### Picking one of the films with (11-20) faces by its ionisation energy

Here we search among crystals. There are 11 films with (11-20) faces to choose from. We want an ionisation energy of 5.97 eV (within 0.05 eV). Each calculation uses GPAW 26.7.0 with LDA and covers one candidate. Before these calculations, each structure was relaxed with r2SCAN. Each candidate's band gap is known from earlier calculations. The table lists them.

```
candidate,crystal structure,film,band gap (eV)
ZnCdTe2(11-20),P3m1,8.8 Å,1.6
GaAlP2(11-20),P3m1,9.6 Å,1.6
GaBN2(11-20),P3m1,8.6 Å,2.2
Ca3SeS2(11-20),P-6m2,10.0 Å,1.9
RbAsF6(11-20),R-3,3.8 Å,5.6
Al2GaN3(11-20),P-3m1,8.7 Å,0.6
Si3Ge4C(11-20),P3m1,3.7 Å,0.7
AlBN2(11-20),P3m1,7.1 Å,2.5
MgO(11-20),wurtzite,16.5 Å,3.1
GaAlN2(11-20),P3m1,4.7 Å,1.6
AlIn2Sb3(11-20),P3m1,6.8 Å,0.3
```

For films with (11-20) faces, past results show a trend. When the band gap is larger, the ionisation energy is mostly higher as well. We let this guide the search.

1. Our first calculation is for AlBN2(11-20). It gives 5.27 eV.
2. To bring the value up, the next candidate has a larger band gap: MgO(11-20) (3.1 eV). The result is 6.00 eV.

This crystal is the one we were looking for.